Calculations with PBE+D3(BJ) in Quantum ESPRESSO 7.5 are used to find, among 8 crystals of space group Cmmm, a crystal with a minimum direct gap of 2.327 eV, within 0.100 eV. The candidates are treated one at a time. The following table lists the mean nearest-neighbour distance of the candidates, taken from earlier calculations.

| candidate | mean nearest-neighbour distance (Å) |
|---|---|
| Si3GeO8 | 1.7851 |
| SiGeO4 | 1.8142 |
| CaZnF4 | 2.0827 |
| CaHgF4 | 2.2699 |
| NaAlBr4 | 2.5484 |
| Si3CO8 | 1.6874 |
| AlCuBr4 | 2.5165 |
| AuBiCl4 | 2.6812 |

Earlier results for crystals of space group Cmmm show that those with a larger mean nearest-neighbour distance mostly have a smaller minimum direct gap. This tendency guides the choice of candidates here. The search begins with AlCuBr4, for which the calculation gives 0.523 eV. This value is too low, so a crystal with a smaller mean nearest-neighbour distance is considered next: CaZnF4, whose mean nearest-neighbour distance is 2.0827 Å. It gives 5.040 eV. Drawing a straight line through the two most recent results, the target corresponds to a mean nearest-neighbour distance of roughly 2.3432 Å. Among the candidates left, CaHgF4, with 2.2699 Å, lies closest, and its calculation gives 2.558 eV. The guiding rule, applied to the results gathered so far, confines the mean nearest-neighbour distance of the wanted crystal to the range from 2.2699 Å to 2.5165 Å. No candidate that remains untried lies in that range, and the search accordingly concludes after three runs. Of the crystals examined, CaHgF4 came closest, with 2.558 eV.